Task: find the strain along [0001] under uniaxial stress at which the uniaxial stress of MgCd3O4 (P3m1) reaches 0.51 GPa, within 0.08 GPa. Calculations with PET-OMAD-S in UPET answer this. Only the following settings are available for runs: -1, -0.5, +0.5 and +1 %.

Starting at -0.5 % gives -0.36 GPa. The current value is too low, and more stretching needs more tensile stress. The search therefore moves to +0.5 %. The result there is 0.36 GPa.

Not far enough yet. A run further on, at +1 %, gives 0.74 GPa. Look at +0.5 % and +1 %. No other setting lies between them. The target of 0.51 GPa falls between their results. But both results miss the tolerance. So the search ends with +0.5 % as the closest, at 0.36 GPa. Drawing a straight line between the two results gives about +0.70 %.